Picking one of the crystals of space group Imm2 by its density of states near the Fermi level

The task is to find which of 8 crystals of space group Imm2 has a density of states near the Fermi level of 0.174 states/eV per atom, within 0.010 states/eV per atom. The density of states near the Fermi level is calculated one candidate at a time with PW91 in SIESTA 5.4.2.

The table below lists the volume per atom for each candidate, as known from earlier calculations.

```
candidate  volume per atom (Å³)
TaNbN2                   10.994
Al2CuAg                  15.423
ZrHf2CN2                 12.228
TaCrN2                    9.746
RbLaCuO3                 15.988
Hf2MoCN2                 11.585
TiTaN2                   10.435
Hf2TiCN2                 11.436
```

The choice is guided by earlier results for crystals of space group Imm2: in those, a larger volume per atom mostly came with a lower density of states near the Fermi level.

The first candidate is ZrHf2CN2, and its density of states near the Fermi level comes out at 0.268 states/eV per atom. This is more than the target, which points toward a larger volume per atom. Al2CuAg, with 15.423 Å³, gives 0.253 states/eV per atom. The result is above the target. I therefore moved to a crystal with a larger volume per atom, namely RbLaCuO3 (15.988 Å³), which gives 0.169 states/eV per atom. This crystal is the answer, since its result is within the tolerance of the target.